**Selection by transverse speed of sound within a set of crystals with the cubic perovskite structure**

Using PBEsol in CP2K, we calculated the transverse speed of sound for one candidate at a time in order to find which of 11 crystals with the cubic perovskite structure reaches 4.1 km/s within 0.1 km/s. The mean atomic mass of every candidate is known in advance and is given in the following table.

\begin{tabular}{lr}
\hline
candidate & mean atomic mass (u) \\
\hline
RbCdBr3 & 87.5 \\
SrGeO3 & 41.6 \\
SrSnO3 & 50.9 \\
BaTiO3 & 46.6 \\
BaNbO3 & 55.6 \\
BaMoO3 & 56.3 \\
BaGeO3 & 51.6 \\
SrSiO3 & 32.7 \\
PbTiO3 & 60.6 \\
SrHfO3 & 62.8 \\
SrPbO3 & 68.6 \\
\hline
\end{tabular}

Among crystals with the cubic perovskite structure, earlier results show that a higher mean atomic mass generally goes with a lower transverse speed of sound. This trend guided the choice of candidates.

BaTiO3 was calculated first, with a transverse speed of sound of 4.4 km/s. With the result above the target, the search moved to BaGeO3, whose mean atomic mass is higher at 51.6 u, and obtained 4.1 km/s. The search therefore converged on BaGeO3, which gave 4.1 km/s, after two runs.